Our aim is a surface energy of 2.623 J/m² for TaP2 (C2/m), within 0.008 J/m², by choosing the thickness of a film with (100) faces. We find the right setting through PBEsol calculations done with VASP. The settings open to us are limited to 3.9, 7.7, 11.6 and 15.4 Å, so only these can be considered.

Our starting point is 3.9 Å. There the result is 2.499 J/m². Since the first run sat at an extreme setting and gave too low a value, only one direction is left to search. The next run used 11.6 Å. It gave 2.650 J/m².

Since the target falls between the values at 3.9 Å and 11.6 Å, the next run is at 7.7 Å, between these two settings. We obtain 2.624 J/m². With this, the target of 2.623 J/m² is met within the tolerance, and we stop.